The task is to find, among 9 crystals that contain cobalt, a crystal whose mean nearest-neighbour distance is 2.2779 Å to within 0.0100 Å. I run PBEsol calculations in GPAW 26.7.0 for one candidate after another.

The table below gives the mean atomic mass of each candidate, which is known in advance.

```
candidate       structure  mean atomic mass (u)
TaCoSn       half-Heusler                   120
CoCuSi2            Pmc2_1                    45
CoMo3                Immm                    87
CoAs2                Pnnm                    70
MnCoB2             P2_1/m                    34
FeCo               P4/nmm                    57
Nb7Co6               R-3m                    77
CoNi2Ir3Si3          P3m1                    93
Fe4Co2SiGe          P-4m2                    55
```

For crystals that contain cobalt, earlier results suggest that the mean nearest-neighbour distance is mostly larger where the mean atomic mass is higher. I let this guide the search.

I begin the search with FeCo and obtain a mean nearest-neighbour distance of 2.4274 Å. To bring the value down, I go to a crystal with a lower mean atomic mass: MnCoB2 (34 u). It gives 1.9541 Å. The result lies below the target. Next I take Fe4Co2SiGe, with a higher mean atomic mass of 55 u, and obtain 2.4173 Å. A linear estimate based on the last two results points to a mean atomic mass of about 49 u. With 45 u, CoCuSi2 is the closest candidate left. It gives 2.2829 Å. With this crystal I have found the one with 2.2779 Å, after four runs in all.